We look for the biaxial strain in the (10-10) plane that brings the density of TaMoC2 (R-3m) to 11.39 g/cm³, with a tolerance of 0.02 g/cm³. The calculations use PET-OMat-S as implemented in UPET. The calculations are limited to a fixed set of settings, namely 0, +1.2, +2.4 and +3.6 %.

At 0 %, the starting point, the result is 11.54 g/cm³. It is well established that stretching a crystal usually lowers its density. With the current value too high, the sensible next choice is +2.4 %, and it yields 11.21 g/cm³. A linear estimate through the two most recent results points to about +1.1 %. At +1.2 %, the nearest setting available, we get 11.38 g/cm³. This meets the tolerance, and the search ends here, having taken three runs in total.